For Na2Ge2Se5 (Cmcm), which strain along [010] under uniaxial stress gives a volume per atom of 26.928 Å³ within 0.010 Å³? Calculations with PBEsol in GPAW 26.7.0 answer this. The calculations cover -2.4, -1.6, -0.8 and 0 %. No other settings are available.

At 0 %, the first calculation gives 27.172 Å³. Current result: too high. From physics, stretching a crystal usually gives it more volume. So the search moves to -0.8 %. Result: 27.087 Å³. A linear estimate puts the target near -2.30 %. The run at -2.4 %, the nearest available, gives 26.924 Å³. This falls within the tolerance, and the search is done.